### Finding the biaxial strain in the (11-20) plane that gives Mg5HgSe2S4 (P3m1) a wanted band gap

For Mg5HgSe2S4 (P3m1), we search for the biaxial strain in the (11-20) plane that yields a band gap of 2.23 eV, allowing a deviation of 0.01 eV. Each trial is a calculation with HSE06 in VASP. In answering it, we can draw only on calculations at -4.5, -3, -1.5 and 0 %, the settings at which runs are possible.

The first run, at -4.5 %, gives 2.12 eV. An extreme setting was used for the first run, and the value it produced is too low. This leaves settings on one side only, and the natural next step is -3 %. That run gives 2.18 eV. If the last two results are joined by a straight line, the target falls at about -1.8 %. The closest setting on offer is -1.5 %, which gives 2.23 eV. This meets the target of 2.23 eV within the tolerance, and so the search is finished.